For Si4GeC5 (I-4m2), which biaxial strain in the (001) plane gives a minimum direct gap of 1.91 eV? Within 0.01 eV is close enough. Calculations with r2SCAN in VASP 6.6.1 will tell. The calculations used structures already relaxed with a different method, PBE. We can only run the calculations at 0, +0.8, +1.6 and +2.4 %.

A first calculation at 0 % gives 1.94 eV. Starting at an extreme setting gave a value that was too high. Only one direction is now open. The next run uses +1.6 % and returns 1.83 eV. A straight line through the last two runs reaches the target at about +0.44 %. The nearest setting available is +0.8 %. It gives 1.91 eV. That is close enough to 1.91 eV. The search stops after three runs.